Among 8 crystals that contain hafnium, one with a Debye temperature of 353 K, within 10 K, is sought. Candidates are calculated one at a time with PET-OMat-S in UPET 0.3.1. The candidates, with their known mean atomic mass:

```
candidate    structure  mean atomic mass (u)
Hf2TiVMo8        P-4m2                 101.9
Hf3Zn2Ga3Co        P-6                 103.8
HfNbSi2           R-3m                  81.9
Hf2VNiSi4           Pm                  72.4
HfCoCu2Se4       I-42m                  85.0
HfTi5O6            P-6                  42.8
HfNbSi2           Pmmm                  81.9
ZrHfCrN3          I4mm                  60.6
```

The choice is guided by earlier results for crystals that contain hafnium: where the mean atomic mass is higher, the Debye temperature is mostly lower.

First candidate: ZrHfCrN3, giving 558 K. This is too high, so a crystal with a higher mean atomic mass comes next: HfNbSi2 (R-3m), with 81.9 u. It gives 293 K. A straight line through the last two points calls for a mean atomic mass of about 77.1 u. Hf2VNiSi4, whose mean atomic mass is 72.4 u, comes nearest and gives 351 K. The result is within the tolerance, and this crystal is the one sought.